**Target uniaxial stress for La2O3 (P-3m1): search over strain along [11-20] under uniaxial stress**

The aim is to find the strain along [11-20] under uniaxial stress at which the uniaxial stress of La2O3 (P-3m1) reaches 0.53 GPa, within 0.09 GPa. This is determined by calculations with PBEsol in VASP 6.6.1. Runs can be performed at -1, -0.5, +0.5 and +1 %, and at no other setting.

Run 1 is made at −0.5 % and gives −0.47 GPa.

It is known that more stretching needs more tensile stress. As the value was too low, the search moved to +1 %, and the result was 0.93 GPa.

From a straight line through the two latest runs, the target lies at about +0.57 %. The nearest setting available is +0.5 %. It gives 0.47 GPa.

The result agrees with the target of 0.53 GPa within the tolerance, so no further runs were made.